The question is which pressure brings the mean nearest-neighbour distance of CoRu3Si4 (Pm) to 2.3914 Å within 0.0009 Å. I calculate this with PBE in VASP. Only the settings 0, 2, 4 and 6 GPa can be calculated here.

I start at 4 GPa, which gives 2.3855 Å. Because pressure usually brings the atoms closer together and the current value is too low, the next setting to try is 0 GPa. It gives 2.3981 Å.

Drawing a straight line through the last two results, I expect the target at about 2.1 GPa. At 2 GPa, the nearest setting, I get 2.3917 Å. With 2.3917 Å at 2 GPa, the search ends after three runs.